Finding the biaxial strain in the (001) plane that gives MgCdS2 (P-4m2) a chosen mean nearest-neighbour distance

Question: at which biaxial strain in the (001) plane does the mean nearest-neighbour distance of MgCdS2 (P-4m2) reach 2.492 Å, within 0.001 Å? Calculations with PBEsol in CP2K answer it. Only the settings 0, +1, +2 and +3 % are available for runs.

The search starts at 0 %, which gives 2.488 Å.

So far the value is too low, and stretching a crystal usually moves its atoms apart. Hence the next run uses +1 %. Result: 2.492 Å.

That is within the tolerance. The search stops here, after two runs.